**Finding the strain along [001] under uniaxial stress that gives Mg2Pb (antifluorite) its wanted transverse strain**

The task: find the strain along [001] under uniaxial stress that gives Mg2Pb (antifluorite) a transverse strain of −0.4 %, within 0.1 %. We use PBEsol in VASP. The available runs use -3, -1.5, +1.5 and +3 %, and nothing lies in between.

We start at −1.5 % and obtain 0.5 %. The current result is too high. Since a crystal that is stretched in one direction usually shrinks across it, the next run moves to +3 %, which gives −0.8 %. A linear estimate gives about +1.6 %. Since +1.5 % is the nearest available setting, we run it and get −0.4 %. This lies within the tolerance, so the search stops after three runs.